**Locating the pressure at which LaSb (rock salt) attains a given lattice parameter a**

The task is to find the pressure that brings the lattice parameter a of LaSb (rock salt) to 6.417 Å within 0.004 Å. To this end, calculations were performed with PET-OMAD-S in UPET 0.3.1. Only the settings 0, 0.5, 1 and 2 GPa are open to calculation in the present work.

The initial run was made at 0 GPa and produced 6.488 Å. It is established that pressure usually shortens the lattice parameters. Given that the value so far is too high, the next setting to examine is 0.5 GPa, and its result is 6.471 Å.

On a straight-line estimate through the last two results, the target lies at about 2.09 GPa. The next run was therefore made at 2 GPa, the nearest possible setting, and gave 6.417 Å. The search is therefore complete, having required three runs in total.